**A search over the biaxial strain in the (0001) plane for a target basal-plane lattice thermal conductivity at 300 K of AlN (wurtzite)**

Using GPAW at the PBEsol level, I search for the biaxial strain in the (0001) plane that brings the basal-plane lattice thermal conductivity at 300 K of AlN (wurtzite) to 275 W/(m K), with a tolerance of 6 W/(m K). Only the settings -1.2, 0, +1.2 and +2.4 % could be computed, so the answer has to be chosen from among them.

My first run, at 0 %, gives 315 W/(m K). The value lies above the target. With only one point I cannot tell the direction, so I try −1.2 % next and obtain 348 W/(m K). Following a straight line through the last two runs, the target should lie near +1.5 %. The nearest available setting, +1.2 %, gives 278 W/(m K). This matches the target of 275 W/(m K) within the tolerance, so I stopped the search after three runs.